## Finding a wanted volume per atom among crystals that contain germanium

This section searches 13 crystals that contain germanium for a crystal with a volume per atom of 18.507 Å³, allowing a deviation of 1.000 Å³. Calculations with PBEsol in GPAW are carried out for one candidate after another. For all candidates, the mean atomic mass is available in advance, as shown below.

| candidate | structure | mean atomic mass (u) |
|---|---|---|
| ZrCo6Si2Ge4 | P-6m2 | 60.9 |
| SrPtGe3 | I4mm | 100.1 |
| CsGeI3 | cubic perovskite | 117.2 |
| ZrTaGe2 | Pmm2 | 104.4 |
| Ge3SnO8 | Pmmm | 38.7 |
| SiGeO4 | P1 | 27.5 |
| Pd3Ge2 | P-6m2 | 92.9 |
| TiGeO4 | F-43m | 30.7 |
| SiGeSnPb | P-4m2 | 106.7 |
| HfTi2GeO8 | Pmm2 | 39.6 |
| Mg4GeSnO8 | P2/m | 29.8 |
| ZrTaSi2Ge2 | C2 | 78.9 |
| GeSn3Pb4 | P-43m | 157.2 |

For crystals that contain germanium, earlier results show a general trend: where the mean atomic mass is higher, the volume per atom is mostly larger. This trend guides the choice. The first calculation is made for ZrTaSi2Ge2 and yields 15.908 Å³. Because the last result is too low, the search moves to a crystal with a higher mean atomic mass, namely Pd3Ge2 (92.9 u). The result is 16.162 Å³. The result lies below the target, so the search turns to ZrTaGe2, whose mean atomic mass of 104.4 u is higher. Its calculated value is 17.648 Å³. That result is within the tolerance, so this is the crystal that was sought.